Aim of this experiment: find the biaxial strain in the (110) plane that brings the mean nearest-neighbour distance of MnTe2 (Pa-3) to 2.759 Å (tolerance 0.003 Å). Method: MACE-MPA-0, as implemented in MACE. In this protocol, the allowed settings are fixed to -1.5, 0, +1.5 and +3 %. Intermediate settings cannot be run.

We start at +3 % and obtain 2.779 Å. Known from physics: stretching a crystal usually moves its atoms apart. With the current value too high, the search moves to +1.5 % and obtains 2.769 Å. A straight line through the two latest points gives about 0.0 %. We run the nearest available setting, 0 %, and get 2.758 Å. The target is reached within the tolerance after three runs, and the search is complete.